This section asks which pressure gives Si5Ge2Sn (P3m1) a lattice parameter a of 3.8603 Å, within 0.0040 Å, and answers it with LDA calculations in CP2K 2026.2. Calculations can be done at 0, 2, 4 and 6 GPa and at no other setting.

The first run, at 0 GPa, gives 3.9182 Å. It is known that pressure usually shortens the lattice parameters. With the current value too high, the search continues at 4 GPa, which yields 3.8582 Å.

With this value the target of 3.8603 Å is met, and no further run is needed. An interpolation between runs puts the exact value of 3.8603 Å at about 3.86 GPa.